Mean nearest-neighbour distance of Ba2ZrTiO6 (P4/mmm) as a function of strain along [100] under uniaxial stress

At which strain along [100] under uniaxial stress does the mean nearest-neighbour distance of Ba2ZrTiO6 (P4/mmm) reach 2.167 Å, within 0.001 Å? This is determined by calculations with PET-OMAD-S in UPET. No settings other than -2, -1, 0, +1 and +2 % were considered in the calculations.

The first run, at 0 %, gives 2.175 Å. The next run used -2 %, which gave 2.159 Å. This setting was chosen on the side indicated by physics, since stretching a crystal usually moves its atoms apart and the preceding value was too high. A straight line through the last two runs reaches the target at about -1.0 %. The nearest available setting is -1 %, which gives 2.167 Å. The deviation from the target is within the tolerance. The search was therefore closed.

The runs are summarized in the following table in the order in which they were made.

| strain (%) | mean nearest-neighbour distance (Å) |
|---|---|
| 0 | 2.175 |
| -2 | 2.159 |
| -1 | 2.167 |